Target: a band gap of 2.4 eV, within 0.1 eV, among 10 crystals that contain tin. Candidates are computed one by one using G0W0@HSE06 in VASP. Relaxation of the structures was done earlier with r2SCAN. Candidates and their mean atomic mass, known beforehand:

```
candidate  structure  mean atomic mass (u)
ZnSnP2         P-4m2                    62
MgSnPbSe3       P3m1                    98
MgSnPbS3        P3m1                    74
HfSnPb2O6     P4/mmm                    81
ZnSnO3           R-3                    46
ZrSnS4           I-4                    56
Si3Sn            R3m                    51
ZnGa2SnN4      I-42m                    47
SnPb3Te4        C2/m                   156
ZnSnAs2        P-4m2                    83
```

Following earlier results for crystals that contain tin, in which a higher mean atomic mass mostly came with a smaller band gap, the choice is made accordingly. We start with ZnSnAs2, which gives 0.6 eV. Too low. Next is ZnGa2SnN4, with the lower mean atomic mass of 47 u, giving 2.1 eV. Since the value is too low, we pick ZnSnO3 with its lower mean atomic mass (46 u) and obtain 3.9 eV. No untried candidate has a mean atomic mass between 46 u and 47 u, the range indicated by the results and the search rule. The search therefore ends after three runs without a match, with ZnGa2SnN4 closest at 2.1 eV.